Searching crystals of space group Cm for a target effective hole mass

To identify which of 12 crystals of space group Cm has an effective hole mass of 0.67 mₑ within 0.10 mₑ, we calculate the candidates one at a time with LDA in SIESTA 5.4.2. The structures come from a prior relaxation with PBEsol. We collect the band gap of the candidates, taken from earlier calculations, in the following table.

```
candidate,band gap (eV)
ZnCd2HgS4,0.384
Ga5SbAs2P2,0.414
Al3Ga2As3P2,1.402
YGa2BN4,1.221
Al4GaAs2P3,1.186
HfSi3Ge2N8,1.354
AlGa2InO6,2.117
BaSr3Sn2O8,2.670
Hf2Si3GeN8,1.776
GaAlN2,3.089
Y3ScSi6N8O6,2.513
ZrTiO4,2.529
```

The choice follows a trend from earlier results for crystals of space group Cm: those with a larger band gap mostly show a larger effective hole mass. The search begins with Ga5SbAs2P2, which yields 0.09 mₑ. Being below the target, this points to a crystal with a larger band gap, and Al4GaAs2P3, at 1.186 eV, yields 0.35 mₑ. A linear estimate from the last two points suggests a band gap near 2.136 eV. The closest remaining candidate is AlGa2InO6, at 2.117 eV, giving 2.79 mₑ. The straight line through the last two results meets the target at a band gap of about 1.308 eV, so HfSi3Ge2N8, with 1.354 eV, comes next. It gives 0.69 mₑ. This crystal is the one sought, and the search ends.